Suppose we need the density of Ta2ZnO6 (P4_2/mnm) to be 8.23 g/cm³, within 0.01 g/cm³. We find the strain along [110] under uniaxial stress that achieves this by calculating with PBE in VASP 6.6.1 at one setting after another. Only a fixed set of settings is available for the runs, namely -2.4, -1.6, -0.8 and 0 %.

We begin at -0.8 % and obtain 8.19 g/cm³.
The result so far is too low. Since stretching a crystal usually lowers its density, the next setting should lie on the side that corrects this, so we ran -1.6 %, which gave 8.23 g/cm³.
This meets the target within the tolerance, and the search stops here. All together, two runs were made.